### AlAs (rock salt): thickness of a film with (001) faces required for a target work function

The thickness of a film with (001) faces is sought at which AlAs (rock salt) has a work function of 4.748 eV, within 0.006 eV, using calculations with PBE+D3(BJ) in Quantum ESPRESSO 7.5. The calculations start from structures relaxed earlier with PBE. Calculations are available only at 8, 10.6, 13.3 and 15.9 Å.

Starting at 8 Å, the result is 4.795 eV.

The first run, at the extreme end of the available settings, gives a value above the target, so only the settings on one side remain. The next is 10.6 Å, which gives 4.749 eV.

The search thus ends after two runs, the target of 4.748 eV being met within the tolerance.